Tuning the Fermi velocity of LaPd2 (P6/mmm) by means of the biaxial strain in the (0001) plane

The aim here is to find the biaxial strain in the (0001) plane at which LaPd2 (P6/mmm) has a Fermi velocity of 3.911 ×10⁵ m/s, within 0.020 ×10⁵ m/s, using PBEsol calculations in GPAW 26.7.0. Calculations can be carried out only at -2, -1, 0, +1 and +2 %, so any answer is restricted to these settings.

A first calculation at 0 % returns 4.150 ×10⁵ m/s. Too high. A single run cannot indicate the direction of change, so we try -1 % next, which gives 4.053 ×10⁵ m/s. A linear estimate from the last two results puts the target at roughly -2.5 %, so the next run is at -2 %. It gives 3.913 ×10⁵ m/s. At -2 % the result, 3.913 ×10⁵ m/s, lies within tolerance of the target of 3.911 ×10⁵ m/s, and the search ends after three runs.